**Finding the share of Cd replaced by Hg at which ZnCd4Te5 (Cm) reaches a given density**

We want to find the share of Cd replaced by Hg that brings the density of ZnCd4Te5 (Cm) to 6.08 g/cm³, with a tolerance of 0.09 g/cm³, using Stillinger-Weber calculations in LAMMPS. We are restricted to the settings 0, 25, 62.5, 87.5 and 100 %, and no other runs can be performed.

The first run, at 100 %, gives 7.68 g/cm³. The first run sat at the very edge of the available settings, and its value came out too high. That leaves only one direction in which to move, so the next run uses 87.5 %. The result is 7.45 g/cm³. From a linear estimate through the last two runs, the target should lie near 13 %. The closest setting on offer is 25 %, which gives 6.30 g/cm³. The value moved the right way, though not far enough. A run further on, at 0 %, gives 5.84 g/cm³. The target of 6.08 g/cm³ falls between the results for 0 % and 25 %, two neighbouring settings, and neither of these results lies within the tolerance. The nearer is 25 %, at 6.30 g/cm³. If the result changed linearly between the two settings, the target would be reached at about 13 %.